### Finding a target formation energy among crystals of space group R-3m that contain phosphorus

Target formation energy: -0.062 eV/atom, within 0.010 eV/atom. Candidates: 9 crystals of space group R-3m that contain phosphorus. Calculated one by one, WC, SIESTA 5.4.2.

Known mean atomic mass for each candidate:

| candidate | mean atomic mass (u) |
|---|---|
| InP3 | 51.9 |
| CuPTe2 | 87.4 |
| MgGa2P2 | 45.1 |
| HgPSe2 | 97.4 |
| GeP3 | 41.4 |
| Na4HgP2 | 50.6 |
| BP | 20.9 |
| SnP3 | 52.9 |
| K4CdP2 | 47.2 |

We pick using a trend seen before in crystals of space group R-3m that contain phosphorus. Those with a higher mean atomic mass mostly have a higher formation energy. The trend is not assumed beyond crystals of space group R-3m that contain phosphorus.

Began with HgPSe2, which gives -0.013 eV/atom. Too high. Next comes CuPTe2, whose mean atomic mass is lower at 87.4 u. Its result is 0.150 eV/atom. Result for CuPTe2 went the wrong way. Mean atomic mass alone does not decide it. Continuing. Over target, so lower mean atomic mass next. Candidate SnP3, mean atomic mass 52.9 u. Result: -0.065 eV/atom. So this crystal meets the target of -0.062 eV/atom. Search finished after three runs.